The biaxial strain in the (0001) plane at which the strain normal to the plane of LiO (P6_3/mmc) comes to -0.11 %, within 0.02 %, is sought. Calculations were performed with PBEsol in CP2K 2026.2. No settings other than -1.5, -0.75, +0.75 and +1.5 % were considered in the calculations.

The value obtained in the first run, at -1.5 %, is 0.22 %. The next run used -0.75 %, which gave 0.11 %. This setting was chosen on the side indicated by physics, since a crystal that is stretched in a plane usually gets thinner across it and the preceding value was too high. By a linear estimate from the last two runs, the target lies at about +0.75 %. The run is made at the nearest available setting, +0.75 %, and gives -0.11 %. The deviation from the target is within the tolerance. The search was therefore closed.